To find a maximum zone-centre phonon frequency without LO shift of 234.7 cm⁻¹ within 9.0 cm⁻¹ among 10 crystals of space group I4/mmm, we calculated the candidates one at a time with PBEsol in SIESTA 5.4.2. Earlier calculations give the volume per atom of each candidate, listed below.

| candidate | volume per atom (Å³) |
|---|---|
| CaAu2Si2 | 18.71 |
| InNi2Cu | 12.90 |
| CaNi2Si2 | 14.98 |
| ZnCu2P2 | 14.15 |
| RbZn2Al2 | 22.53 |
| Ag5Br4F | 22.82 |
| NaZn2Al2 | 18.74 |
| CsZn2Al2 | 23.81 |
| KZn2Al2 | 21.33 |
| Hf2Cd | 20.91 |

The choice is guided by earlier results for crystals of space group I4/mmm, where the maximum zone-centre phonon frequency without LO shift is mostly lower when the volume per atom is larger.

First up is RbZn2Al2. Its maximum zone-centre phonon frequency without LO shift comes out at 254.5 cm⁻¹.

Too high. We move to a larger volume per atom and try Ag5Br4F (22.82 Å³), which gives 231.5 cm⁻¹.

This crystal is the one we were after, and the search ends.